# Screening crystals that contain selenium by maximum zone-centre phonon frequency without LO shift

Which of 9 crystals that contain selenium has a maximum zone-centre phonon frequency without LO shift of 214 cm⁻¹, within 5 cm⁻¹? We calculate the maximum zone-centre phonon frequency without LO shift for one candidate at a time, with PET-OMAD-S+D3(BJ) in UPET 0.3.1.

For all candidates the mean atomic mass is known in advance. Here it is:

```
candidate    structure  mean atomic mass (u)
CdSe       zinc blende                    96
ZnCdSe2            R3m                    84
MoSeS            P-6m2                    69
Mg3Te2Se          P3m1                    68
As2Te2Se          R-3m                    97
Zn6Se5S             Cm                    68
BiSbSe3            R3m                   114
Zn3Te2Se          P3m1                    88
Cd2TeSe          P-4m2                   108
```

Earlier results for crystals that contain selenium show that those with a higher mean atomic mass mostly have a lower maximum zone-centre phonon frequency without LO shift. We use this to guide the choice. We start with Mg3Te2Se. The result is 311 cm⁻¹. Above the target. Next comes ZnCdSe2, with a higher mean atomic mass of 84 u. It gives 222 cm⁻¹. A straight line through the last two results puts the target at a mean atomic mass of about 85 u. Zn3Te2Se comes nearest among those left, with 88 u. It gives 234 cm⁻¹. Against expectation, Zn3Te2Se takes us further from the target. Other factors besides the mean atomic mass matter. We keep searching. We need a lower value, so we move to a higher mean atomic mass. As2Te2Se has 97 u and gives 213 cm⁻¹. This is within the tolerance of the target, and the search stops after four runs.